This section seeks the share of N replaced by C at which HfN (rock salt) attains a lattice parameter a of 4.5604 Å, to within 0.0060 Å, using SevenNet-0 as implemented in SevenNet. Calculations are available only at 0, 25, 50, 75 and 100 %, so the answer can be given only in terms of these settings.

The first run, at 75 %, gives 4.6213 Å. This value is above the target, and to find out which way to proceed a second run is made at 100 %, which gives 4.6503 Å.

A linear estimate from the two latest runs gives about 22 % for the target, and the nearest available setting, 25 %, produces 4.5639 Å. This falls within the tolerance around the target of 4.5604 Å, so the search closes after three runs.

The table below summarises these runs, each listed in its place in the sequence of the work.

| share replaced (%) | a (Å) |
|---|---|
| 75 | 4.6213 |
| 100 | 4.6503 |
| 25 | 4.5639 |